At which biaxial strain in the (001) plane does the density of Y6AlPbC2 (P4/mmm) reach 5.60 g/cm³, within 0.01 g/cm³? We answer this with PET-OMat-S calculations in UPET 0.3.1. Runs can be performed at -3, -2, -1 and 0 %, but not at any intermediate setting.

Our first run is at −3 % and gives 5.88 g/cm³. So far the value is too high. We know that stretching a crystal usually lowers its density, so the search continues with −1 % and obtains 5.69 g/cm³. A linear estimate from the last two results points to about −0.1 %, so we run at 0 % and obtain 5.60 g/cm³. This is within the tolerance, so the search ends here after three runs.